We calculate the effective hole mass of 13 crystals of space group Cm one after the other with PBEsol in GPAW 26.7.0, until a value lies within 0.100 mₑ of 2.697 mₑ. Before the property calculations, each structure was relaxed with PBE.

The candidates and their minimum direct gaps, as obtained in earlier calculations, are as follows.

```
candidate     minimum direct gap (eV)
YGaN2                             1.9
Al3Ga2Sb2As3                      0.4
Ga7InAs3P5                        0.7
Al2Ga3InP6                        1.2
ScGaN2                            2.8
KZrTiBiO6                         3.1
Y2HfTiO7                          4.3
Li2CuTeS3I                        1.1
Zn3Be3Se2S4                       2.7
Al7InAs3P5                        1.5
Sc3InO6                           3.4
HfTiSi8C10                        0.9
Al3InO6                           2.4
```

Among crystals of space group Cm, a larger minimum direct gap has mostly gone with a larger effective hole mass in earlier results, and the search uses this as a guide.

First, ScGaN2 is calculated. Its effective hole mass is 1.902 mₑ. That is too low, so a crystal with a larger minimum direct gap comes next: Sc3InO6, with a minimum direct gap of 3.4 eV. It gives 2.665 mₑ. With this result the crystal in question is found, after two runs.